Searching among crystals that contain tellurium for a given density

In this exercise, the density of 14 crystals that contain tellurium is calculated candidate by candidate with PBEsol in VASP 6.6.1, until one is found at 4.79 g/cm³ within 0.10 g/cm³. The mean atomic mass of each candidate is already known and is listed below.

| candidate | mean atomic mass (u) |
|---|---|
| BaPbTe2 (P4/mmm) | 150 |
| ZrTe (NiAs type) | 109 |
| GePbBi2Te5 (P1) | 148 |
| AlGaTe3 (Cm) | 96 |
| SnTe (rock salt) | 123 |
| Zn2CdTe3 (Cmc2_1) | 104 |
| WTeO6 (R-3) | 51 |
| Mg2TeS (Pmn2_1) | 52 |
| YBiTeSe (R3m) | 126 |
| Tl8Te3SeS4 (Cmm2) | 139 |
| GeSn2Te2S (P3m1) | 100 |
| Cu3BiTe4 (I-42m) | 114 |
| Hg4TeS3 (P3m1) | 128 |
| NaMgCuTe2 (P-4m2) | 73 |

Among crystals that contain tellurium, a higher mean atomic mass has mostly gone together with a higher density in earlier results. We use this tendency to choose among the candidates.

The search starts at SnTe, whose calculated density is 6.57 g/cm³.

Too high a value calls for a lower mean atomic mass. The next candidate is NaMgCuTe2, at 73 u, and it yields 4.47 g/cm³.

This is too low, so a crystal with a higher mean atomic mass is taken next: GeSn2Te2S, with a mean atomic mass of 100 u. It gives 6.15 g/cm³.

The result exceeds the target. We therefore turn to AlGaTe3, whose mean atomic mass is lower at 96 u, and obtain 5.64 g/cm³.

With these results in hand, the search ends without a match. Taken together with the rule that guided the search, the evidence places the wanted crystal's mean atomic mass between 73 u and 96 u, yet none of the untried candidates falls in that interval. The closest value found was that of NaMgCuTe2, at 4.47 g/cm³.